This search covered 13 films that contain aluminium and sought an ionisation energy of 5.106 eV, within 0.070 eV. Each candidate was calculated individually with PBE using VASP 6.6.1. The following table lists the candidates together with their band gap, taken from earlier calculations.

| candidate | crystal structure | film | band gap (eV) |
|---|---|---|---|
| Al5GaN6(10-10) | P31m | 14.1 Å | 2.88 |
| K2NaAlAs2(010) | Ibam | 7.6 Å | 0.64 |
| Al2O3(110) | C2/m | 11.4 Å | 3.27 |
| Al3PN2(100) | Imm2 | 6.7 Å | 2.11 |
| Al2GaAs3(100) | I-4m2 | 6.0 Å | 0.34 |
| Al3GaAs3P(11-20) | R3m | 6.0 Å | 0.38 |
| AlGa2P2N(010) | Cm | 5.5 Å | 0.80 |
| AlIn2SbAs2(11-20) | P3m1 | 8.7 Å | 0.97 |
| AlGa2As3(11-20) | P3m1 | 8.1 Å | 1.11 |
| AlGaO3(100) | C2/m | 10.4 Å | 2.56 |
| GaAl3N4(010) | Cm | 6.3 Å | 2.46 |
| Al2SbAs(11-20) | P3m1 | 4.2 Å | 1.69 |
| AlIn4Sb3As2(11-20) | R3m | 6.8 Å | 0.35 |

For films that contain aluminium, earlier results indicated that the ionisation energy was mostly higher when the band gap was larger. The choice of candidates followed this trend. The first candidate was AlGaO3(100), with a calculated ionisation energy of 6.877 eV. This result was too high, so a crystal with a smaller band gap was taken next: AlIn2SbAs2(11-20), with 0.97 eV, gave 4.916 eV. A linear estimate from the last two results indicated a band gap of about 1.12 eV. The nearest remaining candidate, AlGa2As3(11-20) (1.11 eV), yielded 5.096 eV. The result met the target of 5.106 eV within the tolerance, and this crystal was taken as the one sought.